Question: at which biaxial strain in the (0001) plane does the minimum direct gap of Sr2NCl (R-3m) reach 1.979 eV, within 0.001 eV? Answered by calculations with PBEsol in SIESTA. The calculations can be done at -2, -1, 0, +1 and +2 % and at no other settings.

First run at 0 %: 1.953 eV. Too low. One run does not show which way to go, so a second run at +1 %: 1.979 eV. The target was 1.979 eV, and this result is within tolerance. Done.